### Selecting from crystals that contain cadmium by effective electron mass

Using CP2K 2026.2 with rev-vdW-DF2, we screen 11 crystals that contain cadmium one by one for an effective electron mass of 0.371 mₑ within 0.010 mₑ.

Earlier calculations give the band gap of each candidate:

```
candidate                   band gap (eV)
RbCdBr3 (cubic perovskite)            0.7
CdF2 (fluorite)                       2.8
CdPSe3 (R-3)                          1.0
CsCdBr3 (cubic perovskite)            0.6
ZnCd3Te4 (P3m1)                       0.4
Cd3TeSeS (Imm2)                       0.3
CsRbCd2Br6 (Fm-3m)                    0.6
CdPbS2 (P-4m2)                        1.0
AlGaCdS4 (I-4)                        2.3
ZnCd4HgS6 (Pm)                        0.6
ZnCdAsPS6 (P1)                        1.5
```

Guided by earlier results, in which crystals that contain cadmium with a larger band gap mostly show a larger effective electron mass, the search proceeds accordingly.

The calculation begins with AlGaCdS4 and yields 0.229 mₑ. Too low. A larger band gap is needed, so CdF2 (band gap 2.8 eV) is calculated, giving 0.373 mₑ. The search stops here: this is the crystal sought.